Tuning the lattice parameter c of TiN (rock salt) through the share of Ti replaced by Sc

To find the share of Ti replaced by Sc at which TiN (rock salt) attains a lattice parameter c of 4.334 Å, within 0.010 Å, we performed a series of PBE calculations with VASP 6.6.1. Since runs are possible only at 0, 33.3, 66.7 and 100 %, the answer is restricted to these values.

Starting at 0 %, we obtain 4.247 Å.

The opening run used an extreme setting and fell short of the target. This left settings on only one side to test, so 66.7 % was tried next and yielded 4.422 Å.

Drawing a straight line through the last two points suggests that the target is reached at roughly 33 %. At the nearest available setting, 33.3 %, the calculation yields 4.338 Å.

The result is thus within the tolerance, and the search concluded after three runs in total.